We searched for the biaxial strain in the (0001) plane that gave Cs6Cl4O (R-3c) a band gap of 3.27 eV, within 0.01 eV. The calculations used HSE06@PBE in GPAW. The crystal structures had been relaxed with PBE before these calculations. The available settings were -2, -1, 0, +1 and +2 %. No others could be used.

The search began at 0 %, which gave 3.34 eV. That was too high. One run did not show which way to go, so we tried -1 %. It gave 3.38 eV. Fitting a straight line to the last two points gave about +1.7 %. At +2 %, the nearest available setting, the value was 3.27 eV. The target was 3.27 eV, and this result fell within the tolerance. The search ended.

For reference, every run is listed below in the order it was made.

| strain (%) | band gap (eV) |
|---|---|
| 0 | 3.34 |
| -1 | 3.38 |
| 2 | 3.27 |